Using VASP 6.6.1 with r2SCAN, we searched for the biaxial strain in the (0001) plane that brought the volume per atom of Al2O3 (R-3c) to 8.23 Å³, within a tolerance of 0.02 Å³. Only the settings -3, -2, -1 and 0 % were available for the calculations.

The starting point was 0 %, with a result of 8.47 Å³. Because stretching a crystal usually gives it more volume and the last result was too high, the search proceeded to −1 %. This run gave 8.34 Å³.

A linear estimate from the last two runs placed the target near −1.8 %. The run at −2 %, the closest available setting, yielded 8.22 Å³. The result was accordingly accepted as matching the target of 8.23 Å³, and the search was stopped.